**Searching among crystals that contain gallium for a wanted formation energy**

Among 13 crystals that contain gallium, one with a formation energy of -2.44 eV/atom is wanted. Results within 0.09 eV/atom count as a match. The formation energy comes from PW91 calculations in SIESTA 5.4.2, done for one candidate after another. Each candidate has a known mean atomic mass. These values are given below.

| candidate | mean atomic mass (u) |
|---|---|
| Ga5In3N8 (Pm) | 50 |
| AlGaO3 (R3c) | 29 |
| AlGaInN3 (P3m1) | 42 |
| ZnGaTlO4 (R3m) | 58 |
| Ga4NiCu4Pt (P4mm) | 79 |
| GaNiCuPd (F-43m) | 75 |
| Ga4As3P (Cm) | 67 |
| GaBP2 (R3m) | 36 |
| GaCuO2 (P6_3/mmc) | 41 |
| YGaN2 (R-3m) | 47 |
| AlGaO3 (R-3c) | 29 |
| Sr6AlGaN6 (P-6) | 50 |
| Ga2CdSe4 (I-4) | 81 |

Among crystals that contain gallium, a higher mean atomic mass mostly goes with a higher formation energy. This is known from earlier results. It helps us choose the next candidate.

The search begins with GaCuO2. Its formation energy is -1.33 eV/atom.

The last result is above the target. So I looked for a lower mean atomic mass. AlGaO3 (R3c) has a mean atomic mass of 29 u and gives -2.45 eV/atom.

The target of -2.44 eV/atom is met within the tolerance. The search over crystals took two runs.